At which pressure does the mean nearest-neighbour distance of Nb3Co8Mo (P-4m2) reach 2.448 Å, within 0.002 Å? Calculations with PBE in the unnamed code answer this. Calculations are available only at 0, 3, 6 and 12 GPa.

The first run, at 3 GPa, gives 2.475 Å. The result so far was too high. Since pressure usually brings the atoms closer together, the next run used 6 GPa. It gave 2.464 Å. The last two runs define a straight line. It meets the target at about 10.4 GPa. The next run is at 12 GPa, the nearest setting. The result is 2.448 Å. This is within the tolerance, and the search ended.